Target: a volume per atom of 12.1 Å³ for YScAlN3 (Imm2), within 0.1 Å³. Variable: pressure. Method: BLYP in VASP. The set of possible settings is fixed. It consists of 0, 4, 8 and 12 GPa.

The search begins at 8 GPa, with a result of 11.6 Å³. Because pressure lowers the volume per atom and the current value is too low, the next setting to try is 4 GPa. This yields 11.8 Å³. Draw a straight line through the last two results. It meets the target at roughly −2.0 GPa. Next run: 0 GPa, giving 12.1 Å³. That meets the tolerance, and the search stops after three runs.